Adjustment of pressure to reach the required lattice parameter a of B3AsPN (Cm)

Calculations with PBEsol in VASP 6.6.1 were run to find the pressure that brought the lattice parameter a of B3AsPN (Cm) to 15.85 Å within 0.01 Å. The available runs covered 0, 2.5, 5 and 10 GPa, and nothing in between or beyond.

The first run, at 0 GPa, gave 15.93 Å.

Because pressure usually shortens the lattice parameters, and because the value so far was too high, the search continued with 2.5 GPa. This run gave 15.86 Å. This satisfied the target value, 15.85 Å, within the tolerance. The search was stopped after two runs.